The aim was to find which of 13 crystals of space group P-3m1 had a minimum direct gap of 4.095 eV, within 0.100 eV. The minimum direct gap was calculated with SCAN in VASP 6.6.1, one candidate at a time. Before these calculations, all structures had been relaxed using PBEsol.

The known values of mean atomic mass for the candidates were:

| candidate | mean atomic mass (u) |
|---|---|
| Hf2TiO6 | 55.65 |
| MoTe2O9 | 41.26 |
| AlGaAg2O4 | 47.06 |
| Li2AgF3 | 29.79 |
| BaMg2Sb2 | 85.89 |
| LaIn2PO6 | 49.55 |
| Mg2GeO4 | 26.46 |
| Mg2ZnO3 | 27.00 |
| Sc2O3 | 27.58 |
| La2O3 | 65.16 |
| GePb2Se3 | 120.66 |
| LaScIn2O6 | 50.95 |
| LaIn2AsO6 | 53.95 |

For crystals of space group P-3m1, earlier results showed that the minimum direct gap was mostly smaller where the mean atomic mass was higher. The search made use of this.

The first candidate, Mg2ZnO3, gave a minimum direct gap of 3.875 eV.

Since the value was below the target, the search moved to a lower mean atomic mass with Mg2GeO4, at 26.46 u, which gave 4.035 eV.

This was the crystal that had been looked for, and the search ended.